In this protocol the maximum zone-centre phonon frequency without LO shift of 10 crystals of four elements is calculated one crystal after the other with LDA in SIESTA 5.4.2 until one of them reaches 749.68 cm⁻¹ within 20.00 cm⁻¹. The following table lists the mean nearest-neighbour distance of each candidate, as known from earlier calculations.

```
candidate           mean nearest-neighbour distance (Å)
Na2Li2TeSe (R3m)                                  2.781
Al2CuAsS2 (I-4m2)                                 2.301
MgHgTeSe (Pmm2)                                   2.653
InSb2BrO4 (P4/mmm)                                2.324
GaBAsN (P-6m2)                                    1.890
InCdAsTe (R3m)                                    2.632
AlGaBiP (Pmm2)                                    2.483
AlInAsP (P3m1)                                    2.429
TaAlPb2O6 (P4/mmm)                                2.066
AlGaSbP (P3m1)                                    2.432
```

Since earlier results for crystals of four elements show a lower maximum zone-centre phonon frequency without LO shift mostly accompanying a larger mean nearest-neighbour distance, this relation serves as a guide in the search. The search starts with AlInAsP, whose maximum zone-centre phonon frequency without LO shift is calculated to be 416.37 cm⁻¹. Since the result lies below the target, we turn to a crystal with a smaller mean nearest-neighbour distance, namely TaAlPb2O6 at 2.066 Å. It gives 763.59 cm⁻¹. This lies within the tolerance around the target of 749.68 cm⁻¹, so this crystal is the one sought, found after two runs.